Question: at which strain along [001] under uniaxial stress does the maximum zone-centre phonon frequency without LO shift of SiO2 (P4_12_12) reach 1203.78 cm⁻¹, within 0.70 cm⁻¹? We answer it with calculations using r2SCAN in the unnamed plane-wave code. The available settings are 0, +1, +2 and +3 %. There are no runs at any other setting.

Starting point: 0 %, which gives 1199.13 cm⁻¹. We started at one end of the settings and landed too low. So the search continues on the only side left, with +2 %, giving 1208.28 cm⁻¹. Draw a straight line through the last two points: it hits the target near +1.0 %. We take +1 %, the closest setting, and get 1203.78 cm⁻¹. That meets the target of 1203.78 cm⁻¹ within the tolerance, which ends the search.